Setting the density of TiPdPt2Si4 (Pm) by adjusting the biaxial strain in the (001) plane

The density of TiPdPt2Si4 (Pm) should come to 9.113 g/cm³, within 0.020 g/cm³. Runs with r2SCAN in VASP search for the biaxial strain in the (001) plane that gives it. We can run at -4.5, -3, -1.5 and 0 % only.

A first run at -4.5 % yields 9.384 g/cm³.

Because stretching a crystal usually lowers its density, a value that is too high points to -1.5 % as the next setting. It gives 9.100 g/cm³.

With this result inside the tolerance, the search is complete.